The search looks for the pressure that brings the band gap of GaN (wurtzite) to 2.142 eV within 0.030 eV, using PBE calculations in PySCF. The structures were relaxed beforehand with PBEsol. Runs are possible only at 0, 4, 8 and 12 GPa.

The first run, at 0 GPa, gives 1.926 eV.

The first run used an end of the available range and gave a value below the target. Only settings on one side remain, so 8 GPa is run next. It gives 2.190 eV.

The target lies between the results at 0 GPa and 8 GPa, so the next run is at 4 GPa, between them. It gives 2.063 eV.

The search ends without a match: the results for 4 GPa and 8 GPa, adjacent settings, lie on either side of 2.142 eV, yet both miss the tolerance. 8 GPa comes closest, giving 2.190 eV. Interpolating linearly between them gives about 6.5 GPa.